Using UPET with PET-OMAD-S, candidates from 14 crystals of space group R3m are calculated one by one until the maximum zone-centre phonon frequency without LO shift matches 594.8 cm⁻¹ within 20.0 cm⁻¹.

Before starting, look at the bulk modulus of the candidates, which earlier calculations provide:

```
candidate,bulk modulus (GPa)
Mg4SnTe4Se,50.0
Ga2In5SbAs6,52.1
PtPbTeSe,62.2
Zn3Hg2SeS4,65.0
Cd5Se4S,52.6
Ga2In5P7,68.2
Ga7P3N4,116.0
AlIn4Sb5,42.1
Ga7As3N4,101.9
Zn5Te2Se3,55.9
Al3In2As2P3,69.1
ZnSnAsP,62.1
ZnHgTeSe,47.0
Al4GaAs2P3,75.9
```

Earlier results for crystals of space group R3m show that those with a higher bulk modulus mostly have a higher maximum zone-centre phonon frequency without LO shift, and this guides the choice. The first candidate is Ga2In5P7, with a maximum zone-centre phonon frequency without LO shift of 352.8 cm⁻¹. Since the result is too low, we pick a crystal with a higher bulk modulus, namely Ga7As3N4 (101.9 GPa), and get 607.6 cm⁻¹. Here the search ends, since this is the crystal we wanted.